The task in this entry is to find the number of layers at which the minimum direct gap of BN (R3m) comes to 4.10 eV, with a tolerance of 0.02 eV. I use LDA in VASP. Calculations can be done at 1, 2, 3 and 4 layers and at no other settings.

The first run, at 3 layers, gives 4.26 eV. That is too high, and one run does not show which way to go, so I make a second run at 2 layers. It gives 4.41 eV. Since the last step led away from the target, the next run is at 4 layers, on the other side. It gives 4.11 eV. This is within the tolerance, so I stop here.